**Adjustment of share of Sb replaced by As to reach a specified density for AlGa3Sb4 (Amm2)**

This search addresses the share of Sb replaced by As at which AlGa3Sb4 (Amm2) attains a density of 5.170 g/cm³ (tolerance 0.010 g/cm³), using VASP at the r2SCAN level. Calculations were restricted to 0, 25, 50, 75 and 100 %.

A value of 5.059 g/cm³ results from the initial calculation at 50 %.

The result is too low. Since a single run does not indicate which direction to take, a further calculation at 100 % is made, yielding 4.882 g/cm³.

A straight line through the last two runs reaches the target at about 19 %. The nearest available setting, 25 %, gives 5.095 g/cm³.

Since the target has not yet been reached, the setting is moved further in the same direction to 0 %, where 5.172 g/cm³ is obtained.

With this value, the target of 5.170 g/cm³ is reached within the tolerance after four runs, and the search was stopped.

Interpolation between the runs places a value of exactly 5.170 g/cm³ at about 0.6 %.